## Screening crystals that contain magnesium by effective hole mass

This entry follows a search among 8 crystals that contain magnesium for an effective hole mass of 0.515 mₑ, to within 0.020 mₑ. Each candidate was calculated in turn with LDA in CP2K 2026.2. The geometries used here come from an earlier relaxation with HSE06, not with the method that produced the tabulated values. For reference, here is the band gap of every candidate, taken from previous calculations.

| candidate | structure | band gap (eV) |
|---|---|---|
| MgSiSb2 | I-42d | 0.92 |
| MgSiAs2 | I-42d | 1.43 |
| Mg3ZnC4N8 | R-3m | 2.42 |
| Mg2CdSeS2 | Cmc2_1 | 2.00 |
| MgZn3C4N8 | R-3m | 1.95 |
| MgHgTe2 | I-42d | 0.65 |
| MgSiSbAs | P-4 | 1.05 |
| MgSiSbAs | I2_12_12_1 | 0.73 |

Among crystals that contain magnesium, a larger band gap has mostly gone with a larger effective hole mass in earlier results, and the search uses this.

A first calculation for MgHgTe2 yields an effective hole mass of 0.160 mₑ. The value falls short, which points to a crystal with a larger band gap. Next is MgSiAs2 (1.43 eV), giving 0.215 mₑ. The result lies below the target. We therefore moved to a larger band gap and tried Mg2CdSeS2 (2.00 eV), which gives 0.525 mₑ. That matches the target of 0.515 mₑ, and the search ends with this crystal.